For AuSbS2 (P3m1), the task is to tune the pressure until the density is 6.43 g/cm³ to within 0.01 g/cm³. The calculations were done with PBEsol in GPAW. We can only run at 0, 0.5, 1 and 2 GPa, which means the closest match among those is the best we can report.

Starting at 0 GPa, the result is 6.30 g/cm³. The current value is too low, and pressure raises the density. That makes 0.5 GPa the sensible next step. It gave 6.36 g/cm³. Going by a straight line through the previous two points, the target should be near 1.08 GPa. At 1 GPa, the nearest setting on offer, the result is 6.42 g/cm³. That's within the tolerance, so the search is done.